In this example we ask at which biaxial strain in its plane the band gap of NbReMo2S8 (single layer) reaches 1.27 eV, within 0.04 eV. We answer the question with calculations using GLLB-SC in GPAW 26.7.0. These calculations start from crystal structures that had been relaxed with PBEsol. In the present case, a calculation can be run at 0, +1, +2 and +3 % only.

A first calculation is made at 0 %. The result is 1.74 eV. Since the first run sat at the edge of the available settings and its value was too high, the remaining settings all lie on one side. Of these, +2 % is tried next and gives 1.26 eV. At +2 % we obtain 1.26 eV, which is within the tolerance. The search is complete after two runs.